Target: a mean nearest-neighbour distance of 2.7254 Å (within 0.0004 Å) for Nb3Sb (Pm-3n). The strain along [110] under uniaxial stress is varied and each setting is calculated with PBE in VASP 6.6.1. Calculations are available only at -1, 0, +1 and +2 %.

The search begins at 0 % with a result of 2.7236 Å. The current result is too low, and stretching a crystal usually moves its atoms apart. The search therefore moves to +1 %. This gives 2.7246 Å. A straight line through the last two runs reaches the target at about +1.8 %. The nearest available setting, +2 %, gives 2.7257 Å. This value is close enough to 2.7254 Å, so no further runs are needed. Total: three runs.

The table that follows lists each run described above, in order.

| strain (%) | mean nearest-neighbour distance (Å) |
|---|---|
| 0 | 2.7236 |
| 1 | 2.7246 |
| 2 | 2.7257 |